We want the band gap of Al3GaIn2P6 (P-4m2) to come to 1.61 eV, within 0.01 eV, and ask which biaxial strain in the (110) plane achieves this. The answer comes from r2SCAN calculations in the unnamed code. The choice is restricted to -3, -2, -1 and 0 %, since these are the only settings at which a run can be made.

Starting at 0 %, we find 1.89 eV. An extreme setting was used first, and it produced a value above what we want. The search can only go one way from there. The next run, with -2 %, gives 1.71 eV.

By a straight-line estimate from the two latest runs, we need about -3.1 %. The closest setting is -3 %, which gives 1.61 eV. This meets the tolerance, and no further runs are needed.